**Searching films that contain indium for a target electron affinity**

This search goes through 16 films that contain indium one at a time, calculating the electron affinity with HSE06 in VASP 6.6.1, until one reaches 2.031 eV within 0.100 eV. The geometries used here come from an earlier relaxation with r2SCAN.

From earlier calculations, the candidates have the following band gaps:

```
candidate	crystal structure	film	band gap (eV)
Sc3InN4(100)	I4/mmm	4.5 Å	2.27
Sc3AlInN5(010)	Imm2	6.7 Å	2.07
YScInN3(010)	Imm2	9.4 Å	2.34
GaInS3(110)	C2/m	11.0 Å	1.09
AlGaIn2P4(010)	Cm	10.0 Å	1.79
In2AgAsSe2(100)	I-4m2	4.3 Å	1.13
InCd2CuS4(100)	I-42m	11.3 Å	1.90
Al2InSbAs2(100)	Imm2	8.4 Å	1.53
InN(10-10)	wurtzite	12.3 Å	0.88
Al2In2P3N(11-20)	P3m1	3.8 Å	3.01
In3As2P(100)	Imm2	4.3 Å	2.32
InSb(10-10)	wurtzite	15.9 Å	0.95
Ga2InSbAs2(100)	Imm2	4.2 Å	2.00
TaInO4(010)	P2/c	11.6 Å	4.76
InCdSbS(11-20)	R3m	11.0 Å	1.48
In3SbP2(010)	Imm2	19.3 Å	0.99
```

Going by earlier results for films that contain indium, candidates with a larger band gap should mostly have a smaller electron affinity, so the choice is made on that basis.

Starting with InCdSbS(11-20), we obtain 3.792 eV. The result is above the target, so we moved to YScInN3(010), whose band gap is larger at 2.34 eV. It gives 2.023 eV. So this is the one, and the search is complete after two runs.